**Mean nearest-neighbour distance of GeO2 (Pbcn) as a function of share of Ge replaced by Si**

The aim is the share of Ge replaced by Si at which GeO2 (Pbcn) has a mean nearest-neighbour distance of 1.784 Å, within 0.004 Å. Runs with PBEsol in VASP 6.6.1 are used to find it. The available settings are limited to 0, 25, 50, 75 and 100 %.

At 25 %, the first result is 1.826 Å. Since the value is too high and its trend unknown, the next run goes to 0 % and gives 1.875 Å. A straight line through the last two runs reaches the target at about 46 %. The nearest available setting, 50 %, gives 1.786 Å. This lies within the tolerance of the target, so the search ends.